The aim is to find the biaxial strain in the (0001) plane that brings the volume per atom of VN (wurtzite) to 10.91 Å³, within 0.01 Å³. Each run is a PBE calculation in CP2K. For reference, the available settings are 0, +0.5, +1 and +1.5 %, and no others.

We begin at +1 %, which gives 10.86 Å³. The current value is too low. From physics, stretching a crystal usually gives it more volume, so the search steps to +1.5 %. This gives 10.91 Å³. The result meets the target within the tolerance, which ends the search after two runs.